## YAg (CsCl type): lattice parameter a as controlled by share of Ag replaced by Zn

The question addressed here is what share of Ag replaced by Zn gives YAg (CsCl type) a lattice parameter a of 5.0960 Å, to within 0.0040 Å. Each step is a calculation with r2SCAN, carried out in VASP. The available settings are limited to 0, 33.3, 66.7 and 100 %.

The search begins at 0 %, which yields 5.1239 Å.
The first run used a setting at one end of the available range, and its value was too high. Only settings on one side therefore remain, and the next is 66.7 %, which gives 5.0703 Å.
The last two runs, joined by a straight line, point to about 35 %. Taking the nearest available setting, 33.3 %, gives 5.0983 Å.
This meets the target within the tolerance, and the search finished after three runs.